The aim is to find the pressure at which Rb2TaNbO6 (Pmm2) has a minimum direct gap of 2.89 eV, to within 0.03 eV. The runs use r2SCAN in VASP. Only a fixed set of settings can be run here: 0, 5, 10 and 20 GPa.

Run one is at 5 GPa and yields 2.59 eV.

That is too low. One run alone does not tell which way to go, so the next is at 10 GPa. It gives 2.41 eV.

The last two runs, joined by a straight line, point to about -3.3 GPa. So the next run is at 0 GPa, the nearest setting available, and it gives 2.90 eV.

That matches 2.89 eV within the tolerance, so no more runs are needed.